Calculations with PBEsol in VASP were used to find at which biaxial strain in the (110) plane the mean nearest-neighbour distance of SiC (zinc blende) came to 1.844 Å, within 0.003 Å. Calculations could be carried out only at -3, -1.5, 0, +1.5 and +3 %.

The search began at 0 %, where the calculation gave 1.888 Å. -1.5 % was tried next and gave 1.865 Å. It had been chosen because the value was too high and because stretching a crystal usually moves its atoms apart.

From the last two runs, a linear estimate placed the target at roughly -2.9 %. The nearest setting available was -3 %, which gave 1.844 Å. The target of 1.844 Å was thereby met within the tolerance, and the search ended after three runs.